We looked for the biaxial strain in the (100) plane that brings the in-plane stress of Cd4Te3Se (Cm) to 0.667 GPa, with a tolerance of 0.200 GPa, using PET-OMat-S in UPET 0.3.1. Our choice was restricted to the settings we could actually run, which were -2.4, -1.2, +1.2 and +2.4 %.

The run at -2.4 % comes out at -1.705 GPa.

Our current value is too low. From physics we expect that more stretching needs more tensile stress. Following that, we chose +1.2 %, and it gave 0.789 GPa. This is close enough to 0.667 GPa, and we are done after two runs.